## Selecting a crystal with a target electron affinity from films with (010) faces

Calculations with HSE06 in VASP 6.6.1 are used to search 10 films with (010) faces for one whose electron affinity comes to 4.0 eV, allowing a deviation of 0.1 eV, with one candidate calculated at a time. The calculations start from crystal structures that had already been relaxed with r2SCAN.

As a starting point, the table below collects the band gap of each candidate, as obtained in earlier calculations.

```
candidate       crystal structure    film  band gap (eV)
HfTiS4(010)                  Cmmm  16.8 Å          0.958
Pb4Te2SeS(010)               C2/m   4.4 Å          2.002
V2O5(010)                    Pmmn   5.8 Å          2.842
Ag2PdO2(010)                 Immm   4.5 Å          0.434
YScInN3(010)                 Imm2   7.0 Å          2.253
TiO2(010)                    Pbcn  11.2 Å          4.137
BaNiF4(010)                Cmc2_1  21.6 Å          5.390
PbO2(010)                    Pbcn   5.9 Å          1.525
AlGa3PN3(010)                  Cm   8.3 Å          2.296
MgZn2CdS4(010)                 Cm   9.8 Å          3.555
```

The choice of candidates is guided by earlier results for films with (010) faces, in which the electron affinity is mostly smaller where the band gap is larger.

The search opens with HfTiS4(010), for which the electron affinity comes to 5.7 eV. With the value too high, the next choice is V2O5(010), which has a larger band gap of 2.842 eV and gives 4.8 eV. A straight line through the last two results puts the target at a band gap of about 4.517 eV. Among the remaining candidates, TiO2(010) comes nearest, with 4.137 eV, and it gives 4.0 eV. This is accordingly the crystal that the search set out to find.